I am looking for the pressure at which the mean nearest-neighbour distance of BaSrCd4As4 (P-3m1) comes to 2.825 Å (within 0.003 Å), using r2SCAN in VASP. I have set up calculations at 0, 0.5, 1 and 2 GPa only. Settings between these values are not possible.

At 0 GPa I get 2.846 Å. The value so far was too high. Since pressure usually brings the atoms closer together, I moved to 0.5 GPa, on the side this points to, and obtained 2.838 Å. A straight line through the last two runs reaches the target at about 1.31 GPa. The nearest available setting is 1 GPa, which gives 2.830 Å. The last step went the right way but not far enough, so I moved on to 2 GPa, which gives 2.816 Å. No setting meets the tolerance. The target of 2.825 Å lies between the results for 1 GPa and 2 GPa, which are neighbours among the available settings, but neither result is close enough. The closer of the two is 1 GPa, at 2.830 Å. A straight line between the two results reaches the target at about 1.36 GPa.